The question here is at which biaxial strain in the (110) plane the band gap of ZrGeO4 (I4_1/a) comes within 0.01 eV of 5.87 eV. I answered it with HSE06@PBE calculations in GPAW. The crystal structures come from an earlier relaxation with PBEsol. The answer has to come from runs at -1.2, 0, +1.2 and +2.4 %, as I cannot run at any other setting.

The first run, at 0 %, gives 5.97 eV. The value is too high. With a single run the direction is not yet clear, so I tried −1.2 % next, which gives 6.00 eV. That moved away from the target, so the next run was on the other side, at +1.2 %. The result is 5.87 eV. That is close enough to 5.87 eV. The search ends at +1.2 %, with 5.87 eV.